## Strain along [0001] under uniaxial stress needed to reach a target minimum direct gap in Mg2ZnO3 (P-3m1)

For Mg2ZnO3 (P-3m1), the question is which strain along [0001] under uniaxial stress gives a minimum direct gap of 3.098 eV, within 0.010 eV. Calculations with PBE, run in Quantum ESPRESSO, are used to answer it. Keep in mind that runs exist only for -1, 0, +1 and +2 %, so the answer must be one of these settings.

Run one is made at 0 %. It gives 3.025 eV. Since the result is too low and a single run gives no direction, the next calculation is at +1 %. The result is 2.954 eV. Drawing a straight line through the last two points gives about −1.0 % for the target. The nearest setting we can use is −1 %. It gives 3.092 eV. The value is within the tolerance, which completes the search after three runs.

All runs discussed so far are collected in the following table, in the order they were made.

| strain (%) | minimum direct gap (eV) |
|---|---|
| 0 | 3.025 |
| 1 | 2.954 |
| −1 | 3.092 |